The search is for a crystal among 13 crystals of four elements whose band gap is 0.56 eV, within 0.08 eV. Candidates are calculated one at a time with PBEsol in VASP.

The formation energy of every candidate is known from previous calculations and is collected in the following table.

```
candidate    structure  formation energy (eV/atom)
Si2GeSnSe8        Imm2                     -0.0619
RbMg2AsSe        I-4m2                     -0.7035
Li4PC2N3          Amm2                     -0.4822
CoAgAu2Sn4        P2/m                     -0.1268
In3Cu3Bi2N2       P4mm                      0.3792
Y3AlInN5           R3m                     -1.2658
GaInAg2O4         P2/c                     -1.2012
Ti2Ta2NbNi5     P4/mmm                     -0.2428
NbPb2BiO6       P4/mmm                     -1.5265
Li8SnPbO8         Amm2                     -1.7972
Zr2TiGeO8         C222                     -2.9318
Ga2Sb2As3P          Cm                     -0.0618
CaCdBi4O12          Pm                     -1.1011
```

Earlier results for crystals of four elements show that those with a higher formation energy mostly have a smaller band gap. This relation guides the choice among the candidates.

The calculation for the first candidate, CoAgAu2Sn4, yields 0.00 eV.

Too low a result calls for a lower formation energy. The choice falls on RbMg2AsSe, whose formation energy is -0.7035 eV/atom, and it gives 0.54 eV.

It is thus the crystal that was looked for.